Here the thickness of a film with (100) faces serves as the setting to be tuned. The goal is a surface energy of 1.555 J/m² for Si5Ge2C3 (C2), within 0.010 J/m², as calculated with PET-OMAD-S in UPET. The calculations are available only at the following settings: 3.8, 7.6, 11.4 and 15.3 Å.

The search begins at 15.3 Å, which gives 1.847 J/m².

The first run was made at an extreme setting. Its result was too high. This left only the settings on one side as candidates. The next choice was 7.6 Å, which gave 1.695 J/m².

A larger step in the same direction is needed. The run at 3.8 Å gives 1.553 J/m².

This value is within the tolerance. The search ends after three runs.